### Locating the pressure at which Si13Ge (Cm) attains a required volume per atom

The aim here is to find the pressure for which Si13Ge (Cm) has a volume per atom of 20.114 Å³, to within 0.020 Å³. Calculations were carried out with VASP at the PBEsol level. Runs are available at 0, 0.5, 1 and 1.5 GPa and at no other settings.

A calculation at 0 GPa gives a value of 20.233 Å³. The value obtained so far is too high. Since pressure lowers the volume per atom, the next run was made at 1 GPa, which gives 20.020 Å³. A linear estimate based on the last two points places the target near 0.56 GPa. We therefore ran at 0.5 GPa, the closest setting available, and obtained 20.125 Å³. This lies within the tolerance, and the search ends here.

For completeness, the calculations are collected in the following table in chronological order.

```
pressure (GPa),volume per atom (Å³)
0,20.233
1,20.020
0.5,20.125
```